We look for the strain along [100] under uniaxial stress that brings the band gap of SiO2 (rutile) to 5.255 eV (tolerance 0.005 eV), calculating with PBE+D3(BJ) in CP2K 2026.2. The choice is limited to -1, -0.5, 0, +0.5 and +1 %. Settings in between can't be run.

The search begins at 0 %, with a result of 5.202 eV. That is too low. One run alone does not tell which way to go, so the next is at +1 %. It gives 5.164 eV. The last two runs, joined by a straight line, point to about −1.39 %. So the next run is at −1 %, the nearest setting available, and it gives 5.258 eV. This meets the target, and we stop.